To find out which pressure brought the lattice parameter a of GaIn6SbAs6 (R3m) to 4.3125 Å (within 0.0020 Å), I did a series of calculations in SIESTA with WC. Runs were possible at 0, 0.5, 1 and 1.5 GPa and at no other settings.

At 0 GPa, the first result was 4.3360 Å. With the result too high, I used the fact that pressure usually shortens the lattice parameters to pick the side of the next step. 0.5 GPa gave 4.3235 Å.

A straight line through the last two runs reached the target at about 0.94 GPa. The nearest available setting was 1 GPa, which gave 4.3115 Å. With that run inside the tolerance, the search was complete after three runs.